### Finding the biaxial strain in the (0001) plane that gives WTeO6 (R-3) a target band gap

We search for the biaxial strain in the (0001) plane at which the band gap of WTeO6 (R-3) reaches 2.85 eV within 0.01 eV, computing each run with GLLB-SC in GPAW 26.7.0. A relaxation with PBE precedes these calculations and fixes the structures. Runs are possible only at 0, +1, +2 and +3 %, and the search therefore stays within this set.

We begin with a run at 0 %. It gives 3.14 eV.

The first run uses the outermost setting and returns a value that is too high, so every remaining candidate lies on one side of it. The next run uses +1 % and gives 3.06 eV.

A straight line through the last two runs reaches the target at about +3.6 %. The nearest available setting is +3 %, and it gives 2.85 eV.

This lies within the tolerance, and the search ends after three runs.